The search covers 10 crystals that contain oxygen and seeks an elastic constant C12 of 77 GPa, within 4 GPa. Each step is one N12 calculation in VASP 6.6.1.

Earlier calculations give the volume per atom of each candidate:

```
candidate           structure  volume per atom (Å³)
BaGeO3       cubic perovskite                  11.8
Rb2KTaNb2O9              P3m1                  13.1
BaO                 rock salt                  20.8
Mg2ZnCdO4                R-3m                  10.1
BaSrTi2O6                 R3m                  12.3
BaSiO3       cubic perovskite                  10.6
BeO                 rock salt                   5.8
BaTiO3                    R3m                  12.8
MgTiO3                    R3c                  10.0
PbO                 rock salt                  17.5
```

Guide: among crystals that contain oxygen, earlier results link a larger volume per atom with a lower elastic constant C12 in most cases.

1. PbO is calculated first and gives 61 GPa.
2. The result is below the target. A smaller volume per atom is needed, so Rb2KTaNb2O9 (13.1 Å³) comes next and gives 75 GPa.

The search is over: this is the crystal sought. Total: two runs.